To answer at which pressure the volume per atom of Si2GeO6 (C222) reaches 14.21 Å³ within 0.07 Å³, runs with PBEsol in the unnamed plane-wave code are carried out. Within this work, runs are possible at 0, 3, 6, 9 and 12 GPa and at no other settings.

The first run, at 0 GPa, gives 14.63 Å³.

It is known that pressure lowers the volume per atom. With the present value too high, the next run therefore uses 3 GPa, which yields 14.26 Å³.

Here the tolerance is met, and the search stops after two runs in total.